The aim is to find the biaxial strain in the (001) plane that brings the minimum direct gap of NaLiO (P4/nmm) to 3.313 eV, with a tolerance of 0.007 eV. Runs were done with WC in Quantum ESPRESSO. Calculations can be carried out at -2.4, -1.6, -0.8 and 0 % only.

The first run, at 0 %, gives 3.220 eV. The first run was made at an extreme of the available settings, and its result was too low. Only settings on one side therefore remain, so -1.6 % was tried next. This gave 3.316 eV. The target of 3.313 eV is thus met within tolerance, and the search stops here.